### Which of the crystals that contain chlorine has the wanted band gap

Calculations in GPAW with HSE06@PBE give the band gap of one candidate at a time. The search covers 11 crystals that contain chlorine. The target is 2.37 eV, within 0.05 eV. All structures come from an earlier relaxation with rVV10.

For every candidate, the mean atomic mass is known in advance:

```
candidate          mean atomic mass (u)
In2ICl (Amm2)                      98.0
MoCl3 (C2/m)                       50.6
Ge4NClF4 (Cm)                      41.6
Tl2ICl (Amm2)                     142.8
Sn4NClF4 (Cm)                      60.0
Na2ReCl6 (R-3)                     49.4
Pb4NClF4 (Cm)                      95.4
SiPb2N2Cl2 (C2/m)                  77.3
Li2ReCl6 (R-3)                     45.9
Ag2ReCl6 (R-3)                     68.3
CdGe2Cl6 (P-3m1)                   52.3
```

We can use a trend here. Earlier results for crystals that contain chlorine show that the band gap is mostly smaller where the mean atomic mass is higher. This points to the next candidate.

For Li2ReCl6, the first candidate, the calculation gives 2.66 eV.

That is too high. So a crystal with a higher mean atomic mass comes next: Ag2ReCl6, whose mean atomic mass is 68.3 u. It gives 2.38 eV.

It meets the tolerance. This crystal is the answer, found after two runs.